### A screen of crystals that contain chromium by maximum atomic spin moment

Among 11 crystals that contain chromium, one was sought with a maximum atomic spin moment of 3.69 μB, within 0.07 μB. The LDA calculations, run in SIESTA, took one candidate at a time.

Earlier calculations had already given the volume per atom of each candidate, as listed below.

| candidate | volume per atom (Å³) |
|---|---|
| CrCdSe2 (R3m) | 25.0 |
| Cr2CuAgO4 (C2/m) | 10.9 |
| Cr2SiGeTe6 (R3) | 26.3 |
| NbCrS4 (Cmmm) | 17.8 |
| NaCrS2 (R-3m) | 16.7 |
| NbVCr2O8 (Pmmm) | 9.8 |
| Cr2O3 (R-3c) | 8.9 |
| TiCrN2 (P4/mmm) | 8.7 |
| CrSb (NiAs type) | 19.0 |
| CrGeTe2 (Pnnm) | 24.1 |
| VCrTe4 (P2/m) | 24.0 |

Earlier results for crystals that contain chromium showed that those with a larger volume per atom mostly had a larger maximum atomic spin moment, and this guided the choice.

NbVCr2O8 was calculated first. Its maximum atomic spin moment came to 2.27 μB.

Since the value was below the target, CrCdSe2 was tried next, with a larger volume per atom of 25.0 Å³. The result was 3.69 μB.

The match was close enough to 3.69 μB, and the search among the crystals ended with this one.